Calculations with PBE in VASP 6.6.1 are used to find the share of Hf replaced by Zr at which BaSrHf2O6 (Cmcm) has a lattice parameter c of 8.3112 Å, to within 0.0030 Å. The choice is limited to 0, 25, 50, 75 and 100 %, because runs were possible only at these settings.

We start at 0 %, which gives 8.2933 Å. With the first run at the limit of the range and its value too low, only the settings on the far side were left to try. 25 % came next and gave 8.3100 Å. This is within the tolerance, so the search ended after two runs.